Which biaxial strain in the (010) plane brings the minimum direct gap of Ga2B3N5 (Cm) to 3.74 eV, within 0.01 eV, can be answered with PBEsol calculations in SIESTA, and that is what was done here. Before these calculations, all structures had been relaxed with HSE06. The calculations can only be done at -1.5, -0.75, 0, +0.75 and +1.5 %, not at values in between.

Starting at −0.75 %, the calculation yields 3.80 eV.

That is higher than wanted. To find out in which direction to move, a second run was done at −1.5 %, with the result 3.85 eV.

Following a linear estimate based on the last two runs, the target lies near +0.15 %. The nearest available choice, 0 %, gives 3.77 eV.

A straight line through the last two runs reaches the target at about +0.56 %. The nearest available setting is +0.75 %, which gives 3.70 eV.

Since 0 % and +0.75 % are neighbours and their results fall on either side of 3.74 eV, there is no setting left between them to try. Neither is within the tolerance, so the best we can report is 0 % with 3.77 eV, along with a linear estimate of about +0.32 % for where the target would be reached.